The aim is to find the biaxial strain in the (001) plane that brings the mean nearest-neighbour distance of K2NaMnF6 (I4/mmm) to 2.1581 Å, with a tolerance of 0.0020 Å. Runs were done with PBE in GPAW. The available settings are limited to -2.4, -1.2, 0, +1.2 and +2.4 %.

A first calculation was made at 0 %, giving 2.1851 Å.

The value so far is too high. Since stretching a crystal usually moves its atoms apart, the next run uses -1.2 %, which gives 2.1722 Å.

The linear estimate based on the last two points is about -2.5 %. Since -2.4 % is the nearest setting that can be used, it was run next and yields 2.1586 Å.

That lies within the tolerance, and no further runs were needed.